### Matching a set band gap within a group of crystals that contain tin

We look among 11 crystals that contain tin for a band gap of 1.987 eV within 0.060 eV, calculating one candidate after another with PBEsol in GPAW 26.7.0. The geometries come from an earlier relaxation with PBE.

Each candidate's mean atomic mass is known beforehand and given below.

```
candidate,structure,mean atomic mass (u)
Zr2HfSnTe8,P2/m,125.0
Si2GeSnO8,Pmmm,31.3
La2TiSnO6,R-3,54.0
Sr2SnPbO6,C2/m,59.7
CdSnO3,Pnma,55.8
SnPbO3,C2/m,74.8
Cu2AuSn,Amm2,110.7
HfTi2Sn3O9,P4mm,51.6
Ti2SnPbO6,P4/mmm,51.8
TaGaSn2O6,P4/mmm,58.4
LaLuSn6,P4/mmm,128.3
```

For crystals that contain tin, earlier results link a higher mean atomic mass mostly to a smaller band gap. The next candidate is picked accordingly.

TaGaSn2O6 comes first and yields 1.477 eV. Too low. Next is Si2GeSnO8, whose mean atomic mass is lower (31.3 u). Result: 1.953 eV. So this crystal is the one sought.